Searching among crystals that contain scandium for a target formation energy

Among 9 crystals that contain scandium, we look for one with a formation energy of -3.3664 eV/atom, within 0.1000 eV/atom. Each candidate is calculated in turn, using PBEsol in VASP. For reference, the table below lists the mean nearest-neighbour distance of every candidate, taken from earlier calculations.

| candidate | structure | mean nearest-neighbour distance (Å) |
|---|---|---|
| Sc5HfFeSb2 | Amm2 | 2.777 |
| ScMnO3 | P6_3/mmc | 1.950 |
| LaSc2FeO6 | R3 | 2.060 |
| CeScO3 | P3m1 | 2.168 |
| KLi6Sc | R-3m | 3.001 |
| Sc4Te3Se | C2/m | 2.793 |
| YSc2InO6 | R3 | 2.107 |
| La2ScAlO6 | Fm-3m | 2.061 |
| MgSc2HfO6 | R3 | 2.042 |

The choice is guided by what earlier results show for crystals that contain scandium, namely that a larger mean nearest-neighbour distance mostly comes with a higher formation energy.

Our first choice is Sc4Te3Se. Its formation energy is -1.3011 eV/atom.

Too high. The next candidate, YSc2InO6, has a smaller mean nearest-neighbour distance (2.107 Å) and gives -3.1204 eV/atom.

Fitting a straight line to the last two results gives a mean nearest-neighbour distance of about 2.014 Å for the target. The best match left is MgSc2HfO6, with 2.042 Å, and it gives -3.4540 eV/atom.

Since the result lies within the tolerance, this is the crystal sought and no further candidates need checking.